**Adjusting biaxial strain in the (0001) plane to reach a target in-plane stress for Al3In2P5 (R3m)**

At which biaxial strain in the (0001) plane does the in-plane stress of Al3In2P5 (R3m) equal 3.20 GPa, within 0.30 GPa? PBEsol calculations in VASP 6.6.1 are used to answer this. Runs are available at -2, -1, +1 and +2 % and at no intermediate or further settings.

The run at −2 % is the first and gives −3.46 GPa. Because more stretching needs more tensile stress, a value that is too low indicates which side to search. The next setting was −1 %, and the result was −1.68 GPa. A linear estimate based on the last two runs gives +1.7 %. This is rounded to the nearest available setting, +2 %, which gives 3.08 GPa. The result is within the tolerance, which ends the search. In total, three runs were needed.